Finding the pressure at which LaP (rock salt) reaches a target Debye temperature

For LaP (rock salt), the aim is to find the pressure at which the Debye temperature comes to 335.75 K, within 0.60 K, using PBEsol calculations in VASP. Within this work, runs are possible at 0, 2, 4, 6 and 8 GPa and at no other settings.

With 0 GPa as the first setting, the result is 328.31 K. Because the opening run already used the outermost setting and came out too low, the search could move in one direction only. The next run used 2 GPa, with the result 332.49 K. According to a linear estimate from the last two runs, the target lies near 3.6 GPa. The closest available setting, 4 GPa, gives 335.65 K. With this value inside the tolerance, the search is complete after three runs.